Which biaxial strain in the (111) plane gives AsTe (rock salt) an in-plane stress of 0.3 GPa, within 0.1 GPa? Runs with PBEsol in Quantum ESPRESSO 7.5 are carried out until this is settled. Each run must use one of the following settings: -1, -0.5, +0.5 and +1 %.

The run at -0.5 % serves as a starting point and gives -0.2 GPa.

The value obtained so far is too low. Since more stretching needs more tensile stress, the next run uses +1 %, which gives 0.6 GPa.

A straight line through the last two runs reaches the target at about +0.44 %. The nearest available setting is +0.5 %, which gives 0.2 GPa.

With this value the target of 0.3 GPa is met within the tolerance, and the search is finished.

All of the runs discussed so far are collected in the following table, in the order of execution.

| strain (%) | in-plane stress (GPa) |
|---|---|
| -0.5 | -0.2 |
| 1 | 0.6 |
| 0.5 | 0.2 |